# Screening films with (010) faces for a target ionisation energy

Which of 11 films with (010) faces has an ionisation energy of 4.52 eV within 0.07 eV? Candidates calculated in turn with PBE+D3 using VASP. Before the runs, all structures had been relaxed with PBEsol.

Candidates with their band gap, as calculated before:

```
candidate       crystal structure    film  band gap (eV)
Sr3As4(010)                  Fdd2  13.3 Å           0.66
MgGeN2(010)                Pna2_1  16.6 Å           2.28
Ga5SbAs4(010)                Imm2  10.2 Å           0.35
Si2GeN4(010)               P2_1/m   7.4 Å           1.03
Zn2CdHgS4(010)                 Cm   9.9 Å           1.66
AlGa2Sb3(010)                Imm2  13.0 Å           0.54
AlGaBP3(010)                 Imm2   7.2 Å           0.19
Ge2SiN4(010)               P2_1/m   7.6 Å           0.97
Al2B3P5(010)                   Cm   6.8 Å           0.74
SiO2(010)                      Cc   4.4 Å           5.41
Zn2NCl(010)                Pna2_1  10.9 Å           2.18
```

Among films with (010) faces, those with a larger band gap have mostly had a higher ionisation energy in earlier results, so the search uses band gap as a guide. Run 1, Zn2CdHgS4(010): ionisation energy 5.84 eV. Above target, so smaller band gap next: Ga5SbAs4(010), band gap 0.35 eV, gives 4.56 eV. Accepted as the crystal looked for. Total: two runs.